Minimum direct gap of Sr2HfTiO6 (I4/m) as a function of biaxial strain in the (001) plane

We sought the biaxial strain in the (001) plane at which the minimum direct gap of Sr2HfTiO6 (I4/m) reaches 2.484 eV within 0.010 eV, using PBEsol calculations in GPAW. Calculations are available only at the following settings: 0, +1.2, +2.4 and +3.6 %.

An initial calculation at 0 % yields 2.774 eV. The first run used the extreme setting and returned a value that was too high. This left settings on a single side of it, of which +1.2 % was tried next. The result was 2.696 eV. A linear estimate from the last two results places the target near +4.5 %. At the closest available setting, +3.6 %, we obtain 2.484 eV. This agrees with the target of 2.484 eV within the tolerance, and the search ends after three runs.

The following table gathers the runs described above, arranged in the order in which they were made.

| strain (%) | minimum direct gap (eV) |
|---|---|
| 0 | 2.774 |
| 1.2 | 2.696 |
| 3.6 | 2.484 |